Films with (0001) faces: finding a match for a target surface energy

The question is which of 11 films with (0001) faces reaches a surface energy of 1.55 J/m², give or take 0.05 J/m². Each candidate gets its own r2SCAN calculation in GPAW. For each candidate, the mean nearest-neighbour distance is already known from earlier calculations, as shown in the table.

| candidate | crystal structure | film | mean nearest-neighbour distance (Å) |
|---|---|---|---|
| Zr3Al(0001) | P6_3/mmc | 10.0 Å | 2.9818 |
| Cu(0001) | hcp | 16.5 Å | 2.5314 |
| AgAu2(0001) | CdI2 type | 14.1 Å | 2.9035 |
| Ga(0001) | R-3m | 12.3 Å | 2.6255 |
| LuAl3(0001) | P6_3/mmc | 6.9 Å | 2.7940 |
| Al(0001) | P6_3/mmc | 4.6 Å | 2.8220 |
| Cu2Sn3(0001) | P6_3/mmc | 12.6 Å | 2.6395 |
| Na3Bi(0001) | P6_3/mmc | 19.2 Å | 3.1572 |
| Te(0001) | P3_121 | 7.9 Å | 2.6708 |
| Ge(0001) | hcp | 7.5 Å | 2.9199 |
| Bi(0001) | R-3m | 3.9 Å | 3.0848 |

Here's a helpful pattern: among films with (0001) faces, the mean nearest-neighbour distance and the surface energy tend to move in opposite directions. A larger mean nearest-neighbour distance mostly means a lower surface energy.

First up is LuAl3(0001): 1.28 J/m². Since the result is below the target, we pick Te(0001) with its smaller mean nearest-neighbour distance of 2.6708 Å. That gives 0.55 J/m². So Te(0001) took us further from the target, even though mean nearest-neighbour distance said otherwise. Mean nearest-neighbour distance is only a rough guide, and the search continues. Since the result is below the target, we pick Cu(0001) with its smaller mean nearest-neighbour distance of 2.5314 Å. That gives 1.52 J/m². That's on target: Cu(0001) gives 1.52 J/m², and it took three runs in total.